**Finding a crystal with a chosen surface energy among films that contain cadmium**

This section searches 11 films that contain cadmium for a surface energy of 0.726 J/m² within 0.030 J/m². Each candidate is calculated in turn with MACE-MPA-0+D3(BJ) in MACE 0.3.16.

Previous calculations already determine the mean nearest-neighbour distance for every candidate, which the table summarises.

| candidate | crystal structure | film | mean nearest-neighbour distance (Å) |
|---|---|---|---|
| MgZnCdO3(11-20) | P3m1 | 8.4 Å | 1.98 |
| CdAg2SiTe4(100) | I-42m | 9.4 Å | 2.61 |
| Cd3Se2S(110) | Cmc2_1 | 12.7 Å | 2.57 |
| Mg2CdSeS2(100) | Cmc2_1 | 6.2 Å | 2.43 |
| InCdAgSe3(010) | Cm | 4.3 Å | 2.57 |
| CdSeO4(100) | Pmn2_1 | 9.9 Å | 1.77 |
| Ga4CdSb4S(11-20) | R3m | 6.4 Å | 2.55 |
| CdTe(10-10) | wurtzite | 16.2 Å | 2.81 |
| MgCdSe2(11-20) | R3m | 6.4 Å | 2.55 |
| Cd2P3I(001) | C2/c | 14.7 Å | 2.48 |
| CdTiO3(10-11) | R-3 | 8.7 Å | 1.93 |

The choice follows a trend from earlier results for films that contain cadmium: where the mean nearest-neighbour distance is larger, the surface energy is mostly lower.

1. The search starts at CdTe(10-10), whose surface energy is 0.304 J/m².
2. The result is too low. A smaller mean nearest-neighbour distance points to Mg2CdSeS2(100), with 2.43 Å, and the calculation gives 0.719 J/m².

The value lies within the tolerance, so this is the crystal in question and no further candidates need checking.